Which biaxial strain in the (001) plane puts the band gap of GaInP2 (P-4m2) at 0.70 eV, allowing 0.01 eV either way? Runs with RPBE in GPAW 26.7.0 provide the answer. Before these calculations, the structures had already been relaxed with PBE. Runs were possible at a fixed set of values, namely -1.5, 0, +1.5 and +3 %.

We start at 0 %. The result is 0.90 eV. The result lies above the target. A second run, at -1.5 %, is needed to find the direction. It yields 0.96 eV. The value got worse, not better. We turn around and run at +3 %. It gives 0.70 eV. This result is close enough to the target of 0.70 eV. The search is over after three runs.

Here are all the runs, in the order they were carried out.

\begin{tabular}{lr}
\hline
strain (\%) & band gap (eV) \\
\hline
0 & 0.90 \\
-1.5 & 0.96 \\
3 & 0.70 \\
\hline
\end{tabular}